The band gap of 8 crystals that contain rubidium is calculated one candidate at a time, with HSE06@PBE in GPAW, until one comes within 0.200 eV of 0.904 eV. Structural relaxation preceded these calculations and was performed with PBE. The mean atomic mass of each candidate is already known and is listed below.

```
candidate,mean atomic mass (u)
Rb3Ag2AuC6N6 (P-1),46
CsRbBr2 (R-3m),95
Rb2SnF6 (P-3),45
RbGeI3 (cubic perovskite),108
RbBiO2 (C2/c),82
RbNbO3 (P4mm),45
CsRbCd2F6 (Fm-3m),56
CsRbSn2I6 (P4/mmm),122
```

Earlier results for crystals that contain rubidium show that a higher mean atomic mass mostly goes with a smaller band gap. This tendency guided the choice of candidates.

Rb3Ag2AuC6N6 is calculated first and gives 4.540 eV. Since the result is too high, RbGeI3 is chosen next for its higher mean atomic mass of 108 u. Its calculated value is 1.130 eV. This result is too high, so a crystal with a higher mean atomic mass is taken next: CsRbSn2I6, with 122 u. It gives 0.777 eV. As the result lies within the tolerance, the search ended with this crystal.